### Finding the biaxial strain in its plane that gives Bi2Sb4Te6Se3 (single layer) a chosen electron affinity

We want the electron affinity of Bi2Sb4Te6Se3 (single layer) to come to 4.626 eV, within 0.030 eV, and ask which biaxial strain in its plane achieves this. The answer comes from PBE calculations in GPAW. Only the settings 0, +1, +2 and +4 % are open to calculation, and no values in between can be tried.

Starting at 0 %, we find 4.459 eV. An extreme setting was used first, and it produced a value below what we want. The search can only go one way from there. The next run, with +2 %, gives 4.753 eV.

A linear estimate from the last two runs puts the target near +1.1 %. The nearest setting we can use is +1 %, and it gives 4.610 eV. The search is finished, since this value is close enough to 4.626 eV. It took three runs.